We determine at what biaxial strain in its plane the minimum direct gap of Ga3TeSeS (single layer) comes to 3.186 eV within a tolerance of 0.020 eV. The calculations are carried out with PBE0@PBE in GPAW. As a preliminary step, the crystal structures had been relaxed with r2SCAN, and these structures were then used unchanged. Within the present set of calculations, the setting can take only the values 0, +0.75, +1.5 and +3 %, and values in between are not accessible.

A first calculation at 0 % gives a value of 3.229 eV.

With the first run placed at the outermost setting and its result above the target, every remaining candidate lies on one side. The next step is +0.75 %, and it gives 3.183 eV.

That is close enough to the target, so the search stops at this point, having taken two runs.

If the runs are interpolated, the setting at which the value is exactly 3.186 eV comes to about +0.701 %.